### Biaxial strain in the (0001) plane needed for a given density in Si4Ge5Sn (R3m)

Which biaxial strain in the (0001) plane gives Si4Ge5Sn (R3m) a density of 4.28 g/cm³, within 0.01 g/cm³? Runs with PBE in Quantum ESPRESSO settle it. The search is limited to -3, -2, -1 and 0 %, as runs at other settings are not possible.

First run: 0 %, result 4.22 g/cm³. −2 % comes next, because stretching a crystal usually lowers its density and the value so far is too low. It gives 4.35 g/cm³. A linear estimate from the last two runs puts the target near −0.9 %. The closest setting, −1 %, gives 4.28 g/cm³. The target is met at −1 %, with 4.28 g/cm³.